This search looks for the strain along [110] under uniaxial stress at which the volume per atom of Ti3AlB (Pm-3m) comes to 15.56 Å³, within 0.02 Å³. Each run uses PBE in Quantum ESPRESSO 7.5. Only the values -3.6, -2.4, -1.2 and 0 % can be sampled in the calculations.

The first run, at −2.4 %, gives 15.35 Å³.

The value so far is too low. We know that stretching a crystal usually gives it more volume. The next run therefore used 0 %. It gave 15.55 Å³.

The value is within the tolerance. No further runs are needed. The search took two runs.